We search for the pressure that sets the volume per atom of H2C3S2 (P2_1/c) to 10.704 Å³ within 0.100 Å³. Each run uses rVV10 in the unnamed code. Calculations are available only at 0, 2, 4, 6 and 8 GPa.

Our first run uses 0 GPa and returns 13.587 Å³. The result to date is too high. The next step follows from the fact that pressure lowers the volume per atom. Setting 4 GPa gives 11.603 Å³. Fitting a straight line to the last two points gives roughly 5.8 GPa. The nearest setting we can use is 6 GPa. It returns 11.099 Å³. A linear estimate places the target near 7.6 GPa. The closest available setting is 8 GPa. The run gives 10.701 Å³. This agrees with the target within the tolerance, and the search ends.